Tuning the volume per atom of FeSn (P6/mmm) through the biaxial strain in the (0001) plane

The goal is to find the biaxial strain in the (0001) plane at which the volume per atom of FeSn (P6/mmm) comes to 17.702 Å³, give or take 0.050 Å³. The tool for this is PBE, run in GPAW. Runs were possible at a fixed set of values, namely -1.2, 0, +1.2 and +2.4 %.

The first run, at 0 %, gives 18.008 Å³.

So far the value is too high. Physics tells us that stretching a crystal usually gives it more volume. That points the search toward −1.2 %. The run there gives 17.670 Å³.

That is within the tolerance, so the search ends here.